Find which of 10 crystals of two elements has a density within 0.30 g/cm³ of 16.89 g/cm³. Each candidate is calculated in turn, using PET-OMat-S in UPET. For every candidate the mean atomic mass is known in advance:

<table>
<tr><th>candidate</th><th>structure</th><th>mean atomic mass (u)</th></tr>
<tr><td>Co2Cu</td><td>I4/mcm</td><td>60.47</td></tr>
<tr><td>Hf3As4</td><td>I-43d</td><td>119.31</td></tr>
<tr><td>Ru3Mo</td><td>P-6m2</td><td>99.79</td></tr>
<tr><td>Co3Ir</td><td>P6_3/mmc</td><td>92.25</td></tr>
<tr><td>MnO2</td><td>rutile</td><td>28.98</td></tr>
<tr><td>AuSn</td><td>NiAs type</td><td>157.84</td></tr>
<tr><td>CoSi2</td><td>Cmce</td><td>38.37</td></tr>
<tr><td>Ta6W</td><td>Fmmm</td><td>181.36</td></tr>
<tr><td>NbC</td><td>P3m1</td><td>52.46</td></tr>
<tr><td>DyGa2</td><td>P6/mmm</td><td>100.65</td></tr>
</table>

Among crystals of two elements, a higher mean atomic mass has mostly gone with a higher density in earlier results, and we use this to choose.

The calculation for Co3Ir, taken first, gives 12.99 g/cm³. The value is too low. Moving to a higher mean atomic mass, AuSn (157.84 u) gives 10.98 g/cm³. Contrary to the rule of thumb, AuSn took the result further from the target. The mean atomic mass alone does not decide the matter, and we go on. Since the value falls short of the target, we choose a higher mean atomic mass: Ta6W (181.36 u), which gives 16.81 g/cm³. The result agrees with the target of 16.89 g/cm³ within the tolerance, so this is the crystal sought.